The aim is to identify which of 13 crystals of space group P3m1 has a minimum direct gap of 3.41 eV, within 0.20 eV. The minimum direct gap is calculated for one candidate at a time with G0W0@PBE in VASP 6.6.1. These calculations start from structures relaxed with a different method, PBE+D3(BJ).

For guidance, the mean atomic mass of every candidate, known in advance, is tabulated below.

| candidate | mean atomic mass (u) |
|---|---|
| ZrSnSeS3 | 64 |
| TiPBr | 53 |
| WMoSe3S | 91 |
| Ga4Te3S | 87 |
| YScO3 | 36 |
| LaInTe3 | 127 |
| Mo2TeSe3 | 93 |
| Sn3SeS5 | 66 |
| LaGaTe3 | 118 |
| SiGeN2 | 32 |
| Al4Se3S | 47 |
| TiSnS4 | 49 |
| ScAlO3 | 24 |

In earlier results for crystals of space group P3m1, the mean atomic mass and the minimum direct gap mostly move in opposite directions: a higher mean atomic mass goes with a smaller minimum direct gap. This trend is used in selecting the next candidate.

A first calculation for YScO3 gave a minimum direct gap of 5.94 eV.

Since the value was above the target, Ga4Te3S was tried next, with a higher mean atomic mass of 87 u. The result was 0.70 eV.

A linear estimate from the last two points places the target near a mean atomic mass of 61 u. The closest remaining candidate is ZrSnSeS3, at 64 u, which yielded 2.04 eV.

Joining the last two results by a straight line, the target corresponds to a mean atomic mass of approximately 40 u. The calculation for Al4Se3S, the nearest remaining candidate at 47 u, gave 3.33 eV.

This is within the tolerance of the target, so this crystal is the one sought, and the search was ended after four runs.